For BaMg2Sb2 (P-3m1), the pressure is to be found at which the c-axis lattice thermal conductivity at 300 K equals 8.58 W/(m K) within 0.20 W/(m K). To this end, a series of calculations is performed in VASP with PBEsol. Runs were possible at 0, 1.5, 3 and 4.5 GPa only, and the discussion below is confined to these settings.

A first run is made at 0 GPa, yielding 5.98 W/(m K). With the initial run placed at the end of the range and its result lying below the target, every remaining candidate setting lies on a single side. Of these, 1.5 GPa is taken next, and it gives 7.37 W/(m K). A linear estimate based on the last two runs places the target near 2.8 GPa. The closest setting that can be used is 3 GPa, and there the result is 8.54 W/(m K). The deviation from the target is within the tolerance. The search is accordingly complete after three runs.